Find the strain along [001] under uniaxial stress that brings the band gap of BaZr2PbO6 (Pmm2) to 3.46 eV within 0.01 eV. Calculations use LDA in VASP. Only -1.5, 0, +1.5 and +3 % may be used as settings for the runs.

At 0 % the result is 3.33 eV.

The value is below the target. With a single run the direction is unknown, so we try +3 %, which gives 3.46 eV.

The result agrees with the target of 3.46 eV within the tolerance, so no further runs are needed.